The aim here is to find at which biaxial strain in the (0001) plane the in-plane stress of NbWSe2S2 (P3m1) comes to -3.515 GPa, within 0.700 GPa. I answer this with PBE+D3(BJ) calculations in VASP 6.6.1. Calculations can be carried out only at the following settings: -3, -1.5, +1.5 and +3 %.

My first run used +1.5 % and gave a value of 3.381 GPa.
The value obtained so far was too high. Since more stretching needs more tensile stress, I chose -1.5 % as the next setting, which gave -3.727 GPa.
With this value inside the tolerance, I stopped the search after two runs in total.
Between the computed settings, -3.515 GPa would be reached exactly at approximately -1.41 %.